Here we search for the biaxial strain in the (001) plane that brings the maximum zone-centre phonon frequency without LO shift of CsAgO (I4/mmm) to 469 cm⁻¹ within 1 cm⁻¹, using PBE in the unnamed plane-wave code. The available settings are -2, -1, 0, +1 and +2 %, and no others can be used for a run.

At 0 %, the starting point, the result is 464 cm⁻¹. The result falls short of the target. To see which way to go, we make a second run at -2 %, giving 475 cm⁻¹. Fitting a straight line through the last two results gives about -0.9 %. The next run is at -1 %, as close as we can get, and it gives 469 cm⁻¹. This is close enough to 469 cm⁻¹, so the search is complete after three runs.

The table below lists every run described above, in the order in which it was made.

```
strain (%)  max. phonon at Γ, no LO shift (cm⁻¹)
0                                            464
-2                                           475
-1                                           469
```